Matching a target elastic constant C12 within a set of elemental crystals

This page tracks a search through 10 elemental crystals for an elastic constant C12 of 221.98 GPa within 8.00 GPa, with each candidate calculated separately in UPET 0.3.1 at the PET-OMat-S level. The table below collects the volume per atom for every candidate, taken from earlier calculations.

```
candidate      volume per atom (Å³)
Na (I4/mmm)                    36.9
Pt (fcc)                       15.6
Tl (hcp)                       31.5
In (bcc)                       27.7
Sb (fcc)                       27.4
Cu (bcc)                       11.8
Er (fcc)                       30.4
Au (P6_3/mmc)                  18.0
Pa (I4/mmm)                    24.7
Ag (hcp)                       17.9
```

Among elemental crystals, a larger volume per atom has mostly gone together with a lower elastic constant C12 in earlier results. We use this to choose the next candidate.

The search begins with Na, at 7.48 GPa.

Because the result is too low, we choose Pt next, whose volume per atom of 15.6 Å³ is smaller. Its value is 237.16 GPa.

Fitting a straight line through the two most recent results gives a volume per atom of about 17.0 Å³, and the nearest remaining candidate, Ag at 17.9 Å³, yields 74.16 GPa.

The search is closed without a match. In the course of three runs, the computed results and the search rule together indicated that the crystal we want should have a volume per atom between 15.6 Å³ and 17.9 Å³, yet none of the candidates still left to try has a volume per atom in that span. The closest we came was with Pt, at 237.16 GPa.